## TaNb4N5 (C2/m): lattice parameter a as controlled by pressure

The question addressed here is what pressure gives TaNb4N5 (C2/m) a lattice parameter a of 10.290 Å, to within 0.007 Å. Each step is a calculation with PBEsol, carried out in VASP 6.6.1. The available settings are limited to 0, 5, 10 and 15 GPa.

Starting at 10 GPa, the value obtained is 10.244 Å. The current value is too low, and pressure usually shortens the lattice parameters. The search therefore continued with 0 GPa, which produced 10.335 Å.

A straight line through the last two runs reaches the target at about 4.9 GPa. The nearest available setting is 5 GPa, which gives 10.289 Å. The result falls within the tolerance, which completes the search.